# Finding the share of Ge replaced by Si that gives VMoGe4 (Cmme) a chosen longitudinal speed of sound

The aim is to find the share of Ge replaced by Si that gives VMoGe4 (Cmme) a longitudinal speed of sound of 6.48 km/s, to within 0.10 km/s. Runs with PET-OMat-S in UPET settle the question. Runs are available only at the following settings: 0, 25, 50, 87.5 and 100 %.

Starting at 87.5 %, the calculation gives 7.94 km/s. Too high so far. To find out which way to move, a second run is done at 25 %, with a result of 6.44 km/s.

That is within the tolerance, so the search ends here. An interpolation between the runs puts the point of exactly 6.48 km/s at about 26.7 %.